Finding the biaxial strain in the (100) plane that gives TiNbO4 (Cmmm) a chosen volume per atom

At which biaxial strain in the (100) plane does the volume per atom of TiNbO4 (Cmmm) come to 10.652 Å³, within 0.030 Å³? This is answered with PBEsol in Quantum ESPRESSO 7.5. The available runs are limited to -3, -2, -1 and 0 %.

The first run, at -1 %, gives 10.841 Å³.
The result so far is too high. Since stretching a crystal usually gives it more volume, the next setting is -3 %. It gives 10.485 Å³.
A straight line through the last two points crosses the target at about -2.1 %. The run at -2 %, the nearest setting, gives 10.662 Å³.
This meets the target of 10.652 Å³ within the tolerance. The search is complete.